The aim of this search is to find the share of Cd replaced by Zn at which the density of MgCdTe2 (R3m) reaches 4.59 g/cm³, within 0.01 g/cm³. Each setting is checked by a calculation with PET-OMat-S in UPET 0.3.1. Calculations are limited to a fixed set of settings, namely 0, 33.3, 66.7 and 100 %.

A first calculation at 33.3 % yields 4.56 g/cm³. The value lies below the target. Since one run alone does not reveal the direction, a second run is made at 100 %, which gives 4.47 g/cm³. Following a straight line through the previous two runs, the target should lie near 11 %. The nearest setting that can be used is 0 %, and it yields 4.59 g/cm³. This result lies within the tolerance around the target of 4.59 g/cm³, so the search stops here after three runs.